Our task is to find the strain along [111] under uniaxial stress for which the volume per atom of La4Sb3 (I-43d) comes to 31.50 Å³, allowing a deviation of 0.01 Å³. The calculations are done with PET-OMAD-S in UPET. The available settings are -2.4, -1.6, -0.8 and 0 %. Any answer therefore has to be one of these values.

At 0 %, the starting point, the calculation yields 31.57 Å³.

The result so far is too high. Since stretching a crystal usually gives it more volume, the next setting should lie on the side that corrects this, so we ran −1.6 %, which gave 31.45 Å³.

A linear estimate from the last two runs puts the target at roughly −0.93 %. The nearest setting available is −0.8 %, and the run there yields 31.50 Å³.

That is close enough to the target of 31.50 Å³, and no further runs were needed. In total the search took three runs.